Among 9 crystals of space group I4/mmm, we want one with an elastic constant C12 of 180 GPa, accepting a deviation of up to 6 GPa. The candidates are run one by one with WC in SIESTA.

We start from the formation energy of each candidate, which earlier calculations provide:

| candidate | formation energy (eV/atom) |
|---|---|
| BaCu2Se2 | -0.9211 |
| BaLi2Se2 | -1.6798 |
| Sc2GaN3 | -1.6588 |
| Ti2N2O | -2.2228 |
| Zr2N2O | -2.3769 |
| Y2AuO4 | -2.6082 |
| BaAu2Se2 | -0.7388 |
| BaAg2Se2 | -0.9612 |
| Y2GaN3 | -1.4117 |

Earlier results for crystals of space group I4/mmm show that those with a higher formation energy mostly have a lower elastic constant C12. We use this to guide the choice of candidates.

The search begins with Zr2N2O, with an elastic constant C12 of 134 GPa. That is too low, so the next candidate should have a lower formation energy. We chose Y2AuO4, whose formation energy is -2.6082 eV/atom, and it gives 182 GPa. This is within the tolerance, so this crystal is the one sought.